Search for a given mean nearest-neighbour distance among crystals that contain rhodium

Among 8 crystals that contain rhodium, one with a mean nearest-neighbour distance of 2.9175 Å, within 0.0060 Å, was sought. Candidates were calculated one after another with PET-MAD-S 1.6, using UPET.

The following table gives the known mean atomic mass of each candidate.

\begin{tabular}{lr}
\hline
candidate & mean atomic mass (u) \\
\hline
LiRhO2 (R-3m) & 35.5 \\
PdRh (R-3m) & 104.7 \\
BaRh2AsP (I4mm) & 89.8 \\
RhRu2 (CdI2 type) & 101.7 \\
Cu3Rh (Cu3Au type) & 73.4 \\
ZnRh2Ge3 (Fmm2) & 81.5 \\
LaInRh (P-62m) & 118.9 \\
Cu2Rh (I4/mmm) & 76.7 \\
\hline
\end{tabular}

Among crystals that contain rhodium, a higher mean atomic mass had mostly gone with a larger mean nearest-neighbour distance in earlier results. The choice was guided by this.

First, Cu3Rh was taken, giving a mean nearest-neighbour distance of 2.5814 Å. The result was too low, so a crystal with a higher mean atomic mass was taken next: PdRh, whose mean atomic mass is 104.7 u. It gave 2.6798 Å. To raise the value, LaInRh was calculated next, its mean atomic mass being 118.9 u and thus higher. The result was 2.9203 Å. With this result the crystal sought was found, and no further candidates were calculated.